Searching crystals of three elements for a chosen maximum zone-centre phonon frequency without LO shift

This part looks for a crystal among 11 crystals of three elements whose maximum zone-centre phonon frequency without LO shift is 275.9 cm⁻¹, with a tolerance of 20.0 cm⁻¹. Candidates are calculated one after the other with PBEsol, using the unnamed code.

The mean atomic mass of each candidate is already known and is listed in the table below.

<table>
<tr><th>candidate</th><th>mean atomic mass (u)</th></tr>
<tr><td>RuTeSe (Pmn2_1)</td><td>103</td></tr>
<tr><td>VCoSi (half-Heusler)</td><td>46</td></tr>
<tr><td>Ag2SiO3 (Pmmn)</td><td>49</td></tr>
<tr><td>CsMgBr3 (P6_3/mmc)</td><td>79</td></tr>
<tr><td>Ti2TaW (F-43m)</td><td>115</td></tr>
<tr><td>AgBSe2 (I-42d)</td><td>69</td></tr>
<tr><td>HfNbN (P3m1)</td><td>95</td></tr>
<tr><td>Ta3NbC4 (Pm-3m)</td><td>85</td></tr>
<tr><td>Zr3NbO8 (Pmmm)</td><td>41</td></tr>
<tr><td>HfTiO4 (I-4m2)</td><td>48</td></tr>
<tr><td>WSnO5 (Pm)</td><td>55</td></tr>
</table>

Earlier results for crystals of three elements show that those with a higher mean atomic mass mostly have a lower value of the maximum zone-centre phonon frequency without LO shift. This was used to guide the choice of candidates. Starting with HfNbN, the maximum zone-centre phonon frequency without LO shift comes out as 537.3 cm⁻¹. Since the result is above the target, a crystal with a higher mean atomic mass is chosen next. This is Ti2TaW, whose mean atomic mass is 115 u, and it gives 217.4 cm⁻¹. The last two results give a straight line. The target lies at a mean atomic mass of about 111 u. Of the candidates left, RuTeSe is closest (103 u). It gives 263.7 cm⁻¹. This result is close enough to the target of 275.9 cm⁻¹, so the search ends with this crystal after three runs.